Question: what strain along [0001] under uniaxial stress gives Cd4TeSe3 (P3m1) a volume per atom of 30.633 Å³, within 0.040 Å³? The runs below use r2SCAN as implemented in the unnamed code. Available settings: -3, -1.5, 0, +1.5 and +3 %. Calculations at other settings are not possible.

I start at +3 % and obtain 30.747 Å³. Result so far: too high. It is known that stretching a crystal usually gives it more volume, which points to 0 %. That run gives 30.398 Å³. Fitting a straight line to the last two runs, I expect the target near +2.0 %. The run at +1.5 %, the nearest option, gives 30.570 Å³. Outcome: no suitable setting. +1.5 % and +3 % are neighbouring settings whose results enclose 30.633 Å³, but each misses the tolerance. Best of the two is +1.5 % (30.570 Å³). By linear interpolation the target would be met at about +2.0 %.